Finding the biaxial strain in the (001) plane at which ZrHfO4 (P-4m2) reaches a target minimum direct gap

Target: a minimum direct gap of 4.414 eV ± 0.020 eV for ZrHfO4 (P-4m2). Runs with PBE in Quantum ESPRESSO 7.5 vary the biaxial strain in the (001) plane until the target is met. Runs are possible only at -1.2, 0, +1.2 and +2.4 %.

At 0 %, the first result is 4.368 eV.

The value lies below the target, and a single point gives no direction. We therefore try +2.4 % and get 3.921 eV.

The change goes the wrong way. On the other side, at -1.2 %, the value is 4.450 eV.

-1.2 % and 0 % sit next to each other in the list of settings. Their results enclose 4.414 eV, but each misses it by more than the tolerance. The search stops here with -1.2 % as the closest, at 4.450 eV. A straight line between the two points crosses the target near -0.7 %.

All runs described above appear here in the order of their execution.

```
strain (%)  minimum direct gap (eV)
0                             4.368
2.4                           3.921
-1.2                          4.450
```